The question is which of 8 crystals with the rock-salt structure has a minimum direct gap of 4.4 eV, within 0.1 eV. The minimum direct gap is calculated with LDA in FLEUR, one candidate at a time. The input structures had been relaxed with PBE. The mean atomic mass is already known for each candidate. It is listed below.

```
candidate  mean atomic mass (u)
CsCl                       84.2
KCl                        37.3
BaO                        76.7
SrO                        51.8
NaCl                       29.2
RbCl                       60.5
AgCl                       71.7
TlCl                      119.9
```

For crystals with the rock-salt structure, earlier data link mean atomic mass and minimum direct gap in opposite directions. A higher mean atomic mass mostly comes with a smaller minimum direct gap. The search follows this link.

For TlCl, the first candidate, the minimum direct gap is 2.3 eV.

The last result is too low. A lower mean atomic mass should help, so RbCl (60.5 u) is calculated. It gives 4.4 eV.

This matches the target of 4.4 eV within the tolerance. The search ends with this crystal.